A screen of crystals of space group P4/mmm by maximum zone-centre phonon frequency without LO shift

Which of 8 crystals of space group P4/mmm has a maximum zone-centre phonon frequency without LO shift of 347.54 cm⁻¹, within 10.00 cm⁻¹? The maximum zone-centre phonon frequency without LO shift is calculated for one candidate at a time. The calculations use PBE in VASP 6.6.1.

No calculation is needed for the mean atomic mass. It is known for every candidate, as listed.

| candidate | mean atomic mass (u) |
|---|---|
| CaMgF4 | 23 |
| Fe3Co2Pt | 80 |
| Co2RhW | 101 |
| MnCrTe2 | 91 |
| ScAlN2 | 25 |
| CsNaAu2 | 137 |
| CsTlIBr | 136 |
| CuAgAu2 | 141 |

Earlier results cover crystals of space group P4/mmm. In them, the maximum zone-centre phonon frequency without LO shift is mostly lower where the mean atomic mass is higher. This helps decide which candidate to try.

1. ScAlN2 is calculated first. The result is 616.02 cm⁻¹.
2. The value is too high. The next crystal, Co2RhW, has a higher mean atomic mass: 101 u. It gives 240.98 cm⁻¹.
3. Use a straight line through the two latest results. It suggests a mean atomic mass of about 79 u. The nearest candidate left is Fe3Co2Pt, at 80 u. It gives 263.81 cm⁻¹.

The search ends here without a match. The results so far and the guiding rule place the wanted mean atomic mass between 25 u and 80 u. No untried candidate falls in that range. The closest result came from Fe3Co2Pt, with 263.81 cm⁻¹.